### Searching crystals that contain sulfur for a wanted elastic constant C12

To find which of 17 crystals that contain sulfur has an elastic constant C12 of 30.58 GPa, within 1.00 GPa, we run PBE+D3(BJ) calculations in GPAW 26.7.0 on one candidate at a time. From earlier calculations we already know the volume per atom for each candidate:

```
candidate,volume per atom (Å³)
Mo3SnS8 (P-6m2),18.3
Hf2Se3S (P-3m1),23.5
In2S3 (R-3m),22.0
HfS2 (P6_3mc),22.0
Pt2SnS6 (P-31m),20.1
ZrHfSe2S2 (P3m1),23.0
PtS2 (CdI2 type),17.2
GaInS2 (P-3m1),23.8
TiSnS4 (P-3m1),20.4
ZrS2 (CdI2 type),21.7
Al2SeS (P6_3mc),22.9
Al2SeS (P-6m2),23.0
HfSnSe3S (P3m1),24.1
Ga4Te3S (P3m1),27.8
Hf2Se3S (P3m1),23.6
GaS (R-3m),21.8
Sb2S3 (R-3m),23.5
```

We can use a trend from earlier results: in crystals that contain sulfur, a larger volume per atom usually comes with a lower elastic constant C12.

1. The first candidate is HfS2, with an elastic constant C12 of 27.99 GPa.
2. Too low. We pick a crystal with a smaller volume per atom, GaS (21.8 Å³), and get 30.42 GPa.

So this is the crystal we wanted, found after two runs.